The aim is the biaxial strain in the (0001) plane at which Hf3Al3C5 (P6_3/mmc) has a density of 8.82 g/cm³, within 0.01 g/cm³. Runs with PET-OMAD-S in UPET 0.3.1 are used to find it. The available settings are limited to -1, -0.5, 0, +0.5 and +1 %.

The run at 0 % comes first and gives 8.69 g/cm³. It is known that stretching a crystal usually lowers its density. The value so far being too low, -0.5 % was chosen next and gave 8.75 g/cm³. A linear estimate from the last two results puts the target near -1.08 %. The closest setting is -1 %, which gives 8.82 g/cm³. This meets the target of 8.82 g/cm³ within the tolerance, and the search stops after three runs.